Using Quantum ESPRESSO at the PBEsol level, we search for the pressure that brings the mean nearest-neighbour distance of SrZrAl2O6 (R32) to 1.940 Å within 0.002 Å. The accessible settings are limited to 0, 4, 8, 12 and 16 GPa.

The first run, at 0 GPa, gives 1.952 Å. Because pressure usually brings the atoms closer together, a result that is too high points to 8 GPa as the next setting. This run gives 1.929 Å. Next comes 4 GPa, the setting closest to the linear estimate of about 4.2 GPa. It gives 1.940 Å. This value is within the tolerance, and the search stops here after three runs.